Finding a crystal with a set density of states near the Fermi level among films that contain barium

Among 11 films that contain barium, one with a density of states near the Fermi level of 0.28 states/eV per atom is sought. The tolerance is 0.02 states/eV per atom. Candidates are calculated one after another with PBE in the unnamed code. Earlier calculations give the mean nearest-neighbour distance for every candidate. They are listed below.

```
candidate          crystal structure                     film  mean nearest-neighbour distance (Å)
Ba2N(11-20)                     R-3m                   10.1 Å                                 2.54
BaCaGa4P4(11-20)               P-3m1                    5.9 Å                                 2.48
Ba5LaAl4Si4(010)                   –  10 Å, La at the surface                                 2.86
Ba2TiMnSb4(100)                I-4m2                    4.4 Å                                 2.92
BaSi2(11-20)               CdI2 type                   10.2 Å                                 2.74
BaCu(10-10)                 P6_3/mmc                   11.6 Å                                 2.86
Ba6Pd5Pb4O15(100)                  –  10 Å, Pb at the surface                                 2.20
Ba5SrAl4Si4(010)                   –  10 Å, Sr at the surface                                 2.88
Ba2AuPtAs2(11-20)              P-6m2                    8.9 Å                                 2.74
BaPd2BiSb(010)                  Pmm2                   12.2 Å                                 2.86
Ba2PdO3(100)                    Immm                    9.7 Å                                 2.21
```

The choice of candidates is guided by earlier results. For films that contain barium, those with a larger mean nearest-neighbour distance mostly have a higher density of states near the Fermi level. The first run is for BaPd2BiSb(010). It gives 0.56 states/eV per atom. This is above the target. The next crystal is BaCaGa4P4(11-20), whose mean nearest-neighbour distance of 2.48 Å is smaller. It gives 0.40 states/eV per atom. A linear estimate gives about 2.20 Å for the mean nearest-neighbour distance. Among the remaining crystals, Ba6Pd5Pb4O15(100) at 2.20 Å is nearest. It gives 0.27 states/eV per atom. The target of 0.28 states/eV per atom is reached within the tolerance. This crystal is the answer, found after three runs.